### Strain along [001] under uniaxial stress and the transverse strain of LiGaO2 (P4/mmm)

The aim is to find the strain along [001] under uniaxial stress at which the transverse strain of LiGaO2 (P4/mmm) reaches 0.168 %, within 0.040 %. This is determined by calculations with LDA in VASP. Calculations can be carried out only at the following settings: -1.6, -0.8, +0.8 and +1.6 %.

A first calculation at +0.8 % gives a value of -0.185 %. At this stage the result was too low. It is known that a crystal that is stretched in one direction usually shrinks across it. Accordingly, the search moved to -0.8 %, where the calculated value was 0.193 %. As this is within the tolerance of the target value, no further runs were made. The search required two runs.